**Tuning ZrHf3TeSe7 (single layer) to a chosen formation energy by varying the share of Hf replaced by Ti**

Using VASP 6.6.1 with PBEsol, we search for the share of Hf replaced by Ti at which ZrHf3TeSe7 (single layer) has a formation energy of -1.1887 eV/atom, to within 0.0080 eV/atom. Runs can be done at 0, 33.3, 66.7 and 100 %, but not at any setting in between or beyond.

We start at 0 % and get -1.2499 eV/atom.

The value from the first run, taken at one end of the settings, is too low. Settings on one side are all that is left to try. Next comes 33.3 %, giving -1.1910 eV/atom. This result is close enough, so no further runs are needed.